Goal: among 12 crystals of space group C2/m, find one whose Debye temperature is 305 K within 20 K. Method: SevenNet-0 calculations in SevenNet, one candidate after another. The table below lists the mean atomic mass of each candidate, which is already known.

| candidate | mean atomic mass (u) |
|---|---|
| Sc3In2N5 | 43.5 |
| Cs3Mg3Br7Cl2 | 73.5 |
| YSc6InN8 | 36.6 |
| Al3InO6 | 29.2 |
| Hf2Te2SeS | 120.5 |
| HfTi6N7 | 40.3 |
| Sn4Te2SeS | 105.1 |
| VMoSi4 | 43.2 |
| Al4GeO8 | 23.7 |
| Co5Ir | 81.1 |
| LaLuCu2O4 | 63.1 |
| Zr2Nb3N5 | 53.1 |

Among crystals of space group C2/m, a higher mean atomic mass mostly goes with a lower Debye temperature, as earlier results show. We use this to choose among the candidates.

1. The first candidate is Sc3In2N5. Its Debye temperature comes out as 569 K.
2. To lower the result, we choose a higher mean atomic mass. The candidate Cs3Mg3Br7Cl2 (73.5 u) gives 145 K.
3. Linear estimate: a mean atomic mass of about 62.2 u. Nearest candidate left: LaLuCu2O4, with 63.1 u. Result: 261 K.
4. Linear estimate from the last two results: mean atomic mass about 59.2 u. The nearest remaining candidate, Zr2Nb3N5 at 53.1 u, gives 481 K.

The search stops after four runs without a result. According to the results so far and the guiding rule, the mean atomic mass of the wanted crystal should lie between 53.1 u and 63.1 u. No candidate left untried lies within this interval. The closest value came from LaLuCu2O4: 261 K.